The band gap of crystals that contain zinc: a search for a given value

To identify which of 13 crystals that contain zinc reaches a band gap of 0.79 eV within 0.06 eV, the band gap is calculated candidate by candidate with PBE+D3 as implemented in SIESTA. Prior to these calculations, the structures were relaxed with PBE. Known values of the mean atomic mass for the candidates are collected in the following table.

| candidate | structure | mean atomic mass (u) |
|---|---|---|
| Zn4SiGeSn2O12 | R3 | 39.6 |
| Mg3Zn3Cd2O8 | P3m1 | 38.9 |
| Zn2AlGaIn2O8 | R3m | 41.8 |
| MgZn2O3 | P6_3mc | 33.8 |
| ZnSiS3 | R3c | 37.9 |
| ZnAlInO4 | R3m | 38.7 |
| ZnGeN2 | Pna2_1 | 41.5 |
| Zn5CdO6 | P3m1 | 44.6 |
| ZnGeP2 | I-42d | 50.0 |
| MgZn5O6 | Cm | 37.3 |
| ZnAl6SiN8 | Pm | 23.0 |
| Zn2Cd3TeSe4 | Cm | 91.1 |
| ZnHgTeS | R3m | 106.4 |

Among crystals that contain zinc, a higher mean atomic mass has been found in earlier results to go mostly with a smaller band gap, and the selection was guided accordingly.

A value of 1.47 eV is found for the first candidate, Zn4SiGeSn2O12. The value is too high, and ZnGeP2, having a higher mean atomic mass of 50.0 u, is therefore examined. It gives 1.21 eV. To lower the result, a crystal with a higher mean atomic mass is selected: Zn2Cd3TeSe4 (91.1 u). Its calculation yields 0.71 eV. After three runs, the search was concluded without a match. A mean atomic mass between 50.0 u and 91.1 u is indicated for the sought crystal by the guiding rule and the data collected, but no untried candidate lies within that range. The nearest result was that of Zn2Cd3TeSe4, 0.71 eV.